Among crystals that contain silver, one crystal with the wanted band gap

Calculations with B1WC in VASP 6.6.1 are made for one candidate after another, to find which of 16 crystals that contain silver has a band gap of 2.5 eV within 0.1 eV. Before these calculations, the structures were relaxed with r2SCAN, which is not the method used here. Known values of the mean atomic mass for the candidates are as follows.

<table>
<tr><th>candidate</th><th>structure</th><th>mean atomic mass (u)</th></tr>
<tr><td>AgCSN</td><td>R3m</td><td>41.49</td></tr>
<tr><td>Cu2Ag4AsPSe8</td><td>C2</td><td>81.01</td></tr>
<tr><td>TlAgS</td><td>Pnma</td><td>114.77</td></tr>
<tr><td>ScAlCuAgS4</td><td>I-4</td><td>46.45</td></tr>
<tr><td>Al2CuAgS4</td><td>I-42m</td><td>44.20</td></tr>
<tr><td>In2AgBiSe2</td><td>I-4m2</td><td>117.41</td></tr>
<tr><td>YAgO2</td><td>R-3m</td><td>57.19</td></tr>
<tr><td>CuAg2PSe4</td><td>I-4</td><td>78.27</td></tr>
<tr><td>TlAgTe</td><td>Pnma</td><td>146.62</td></tr>
<tr><td>Y2ScCuAg2O6</td><td>C2</td><td>49.84</td></tr>
<tr><td>Y2ScCu2AgO6</td><td>C2</td><td>46.14</td></tr>
<tr><td>Sc2CuAgS4</td><td>I-42m</td><td>48.70</td></tr>
<tr><td>AlGa2Ag3S6</td><td>P31c</td><td>56.87</td></tr>
<tr><td>Ag4SiGeS6</td><td>P1</td><td>60.38</td></tr>
<tr><td>BeAg2SnS4</td><td>I-4</td><td>58.96</td></tr>
<tr><td>Y2ScAg3O6</td><td>C2/m</td><td>53.53</td></tr>
</table>

For crystals that contain silver, previous results indicate that the band gap is mostly smaller where the mean atomic mass is higher. Candidates are chosen accordingly. First, In2AgBiSe2 is calculated, giving 0.0 eV. As the value is below the target, Sc2CuAgS4 is tried next, having a lower mean atomic mass (48.70 u). It yields 2.5 eV. This lies within the tolerance of the target, and the crystal is the one looked for. The search ends after two runs.